Matching a wanted mean nearest-neighbour distance within a set of crystals of space group F-43m

Here we search 8 crystals of space group F-43m for a mean nearest-neighbour distance of 2.4958 Å, allowing 0.0100 Å. The calculations use WC in SIESTA and treat one candidate at a time. Below, the candidates are listed with their mean atomic mass, which we know beforehand.

```
candidate,mean atomic mass (u)
Ni2CuSn,74.91
AlNiCu2,53.19
AlCu2Ag,65.49
InCd2Pd,111.52
CuAgPtSn,121.30
SrHfNbPbO6,66.22
CuAgPdSn,99.14
NiCuAgSn,87.20
```

In earlier results for crystals of space group F-43m, crystals whose mean atomic mass is higher mostly have a mean nearest-neighbour distance that is larger. This gives us a reasonable order in which to try the candidates.

The calculation for SrHfNbPbO6 comes first and gives 2.1928 Å. We are below the target, and a crystal with a higher mean atomic mass comes next: CuAgPdSn, at 99.14 u. Its result is 2.7526 Å. The last two results give a linear estimate. The target should lie at a mean atomic mass of about 84.04 u. Among those left, NiCuAgSn is closest at 87.20 u. It yields 2.6859 Å. This is too high, so we turn to a crystal with a lower mean atomic mass: Ni2CuSn, whose mean atomic mass is 74.91 u. It gives 2.5577 Å. At this point the search has found no crystal that fits. The wanted mean atomic mass should lie between 66.22 u and 74.91 u, as the results and the guiding rule indicate, and no candidate left to try lies in that range. Across four runs, the closest value was 2.5577 Å, for Ni2CuSn.